## Looking through crystals of space group Cm for a target effective hole mass

This search goes through 9 crystals of space group Cm, calculating one effective hole mass at a time with r2SCAN+D4 in VASP 6.6.1, until one comes within 0.01 mₑ of 0.30 mₑ. The structures used here come from an earlier relaxation with r2SCAN+D3(BJ), not with the method of the present calculations.

The minimum direct gap of each candidate is known from earlier calculations and is listed below.

| candidate | minimum direct gap (eV) |
|---|---|
| Bi3SbTe6 | 0.58 |
| Al6Se5S | 1.68 |
| GaInSeS | 1.96 |
| BiSb3Te5Se | 0.32 |
| Ga3In3Te2Se4 | 0.90 |
| Ga4Se3S | 1.59 |
| In6Se5S | 0.89 |
| Ga6Se5S | 1.53 |
| Bi3SbTe4S2 | 0.55 |

Earlier results for crystals of space group Cm show that those with a larger minimum direct gap mostly have a larger effective hole mass. We use this to guide the choice of the next candidate.

A first calculation for Bi3SbTe6 gives 0.16 mₑ. The value falls short of the target, so we go to a larger minimum direct gap. For Ga3In3Te2Se4 (minimum direct gap 0.90 eV), the result is 0.27 mₑ. That is too low. Moving to a larger minimum direct gap, we take Ga6Se5S, whose minimum direct gap is 1.53 eV. Its result is 0.34 mₑ. After three runs, the search ends without a match. From the results so far and the rule that guided the search, the crystal we are looking for should have a minimum direct gap between 0.90 eV and 1.53 eV. However, none of the untried candidates falls in that range. The closest result was that of Ga3In3Te2Se4, at 0.27 mₑ.